Crystals that contain sulfur: selection of a crystal with a given band gap

For 12 crystals that contain sulfur, the task is to find one whose band gap equals 2.160 eV within 0.100 eV, by calculating the band gap of single candidates in GPAW with PBE0@PBE. The geometries were taken from an earlier relaxation with PBE. The mean atomic mass is known for all candidates, as shown in the table.

| candidate | structure | mean atomic mass (u) |
|---|---|---|
| Zr4SeS7 | R3m | 55.7 |
| Zn3TeSeS | P3m1 | 72.5 |
| Mg3Cd3Se5S | P31m | 69.8 |
| Pb5SeS4 | C2/m | 124.3 |
| Zr3HfS8 | Amm2 | 59.1 |
| SO3 | R-3c | 20.0 |
| Mg4Se3S | Pm-3m | 45.8 |
| CdBi2S4 | I-42d | 94.1 |
| Cd2SeSO8 | C2/m | 38.7 |
| Ca4Al6SO12 | I-43m | 23.8 |
| ZnCd5Se5S | Pm | 87.9 |
| Al2CdS4 | spinel | 42.1 |

In earlier results for crystals that contain sulfur, the mean atomic mass and the band gap mostly move in opposite directions: a higher mean atomic mass goes with a smaller band gap. This trend is used in selecting the next candidate.

Starting with Cd2SeSO8, a value of 4.551 eV was obtained.

To bring the value down, the search moved to a higher mean atomic mass: CdBi2S4, with 94.1 u, gave 2.110 eV.

The target is met by CdBi2S4, at 2.110 eV. The search required two runs.